Task: find the pressure that gave AlB3N4 (Imm2) a density of 2.506 g/cm³, to within 0.008 g/cm³. The calculations were done with PET-OMAD-S+D3(BJ) in UPET. Calculations were limited to the settings 0, 0.5, 1 and 2 GPa.

At 0 GPa, the first calculation gave 2.346 g/cm³. Given a value that was too low, and given that pressure raises the density, the search moved to 1 GPa. The calculation returned 2.435 g/cm³.

The linear estimate from the last two runs was about 1.80 GPa. The closest setting available was 2 GPa, and it gave 2.507 g/cm³. The result was close enough to 2.506 g/cm³, within the tolerance, and the search stopped here.